We want the strain along [100] under uniaxial stress that brings the volume per atom of Ti3NbSi3Ge (Pm) to 14.769 Å³, to within 0.010 Å³. Calculations with PBEsol in the unnamed plane-wave code are used to find it. In this workflow the setting can take the values -1, 0, +1 and +2 % and nothing in between.

A first run at 0 % yields 14.851 Å³.

The next run uses -1 %. It was chosen because the value so far is too high and because stretching a crystal usually gives it more volume. The result is 14.773 Å³. This meets the target within the tolerance, and the search is complete after two runs.